### Selecting crystals of space group Pm by mean nearest-neighbour distance

Goal: find, among 11 crystals of space group Pm, a crystal whose mean nearest-neighbour distance is within 0.03 Å of 1.83 Å. The mean nearest-neighbour distance of each candidate is calculated separately with PBEsol in VASP.

Known values of mean atomic mass for all candidates:

| candidate | mean atomic mass (u) |
|---|---|
| Al5Co3 | 38.96 |
| Fe2CuPtB4 | 51.69 |
| InFeH2Se4 | 61.07 |
| Al5InAs5P | 54.61 |
| Cs4ZnHgCl8 | 77.23 |
| SbAsTe2S | 96.79 |
| Zn2Hg4Te3SeS2 | 121.58 |
| Al2Ga4As5N | 60.12 |
| Al2Co5Cu3 | 53.93 |
| InSn4Sb3Se10 | 96.93 |
| VSbO5 | 36.10 |

Within crystals of space group Pm, earlier results link a higher mean atomic mass to a larger mean nearest-neighbour distance in most cases. Candidates are chosen with this in mind. Candidate 1, Fe2CuPtB4, yields 1.96 Å. Too high. Next is Al5Co3, whose mean atomic mass is lower at 38.96 u. Result: 2.42 Å. Contrary to the rule of thumb, Al5Co3 lies further from the target than the previous candidate. The mean atomic mass evidently does not decide the outcome alone, and the search goes on. To bring the value down, VSbO5 is chosen for its lower mean atomic mass of 36.10 u. It yields 1.83 Å. The calculation for VSbO5 gives 1.83 Å, which meets the target. In total, three runs were needed.